# Ba4NbInO8 (C2/m): finding the biaxial strain in the (100) plane that gives the wanted volume per atom

At what biaxial strain in the (100) plane does the volume per atom of Ba4NbInO8 (C2/m) reach 16.79 Å³, within 0.03 Å³? We answer this with r2SCAN calculations in VASP 6.6.1. Pick from 0, +1, +2 and +3 %. Those are the only settings we can run.

At 0 %, the first run gives 16.61 Å³. With the value too low, we look to what we know: stretching a crystal usually gives it more volume. This points to +1 %, which gives 16.81 Å³. The search ends here, after two runs, since this result meets the target within the tolerance.